At what strain along the line at right angles to a shortest lattice vector under uniaxial stress does MoTe2 (single layer) reach a mean nearest-neighbour distance of 2.733 Å, within 0.001 Å? Calculations with Stillinger-Weber in LAMMPS 22 Jul 2025 can answer that, as follows. Of all the settings one might want, only -1.6, -0.8, 0, +0.8 and +1.6 % can actually be computed.

At −1.6 % the result is 2.716 Å. Here it helps to recall that stretching a crystal usually moves its atoms apart. The value is currently too low, so the next run uses 0 % and gives 2.731 Å. Still short of the target, though moving the right way, so I continued to +1.6 %, which gives 2.736 Å. From a straight line through the two most recent results, the target should be at about +0.64 %. The run at +0.8 %, as close as possible to that, gives 2.733 Å. That counts as a match for the target, and the search is finished after four runs.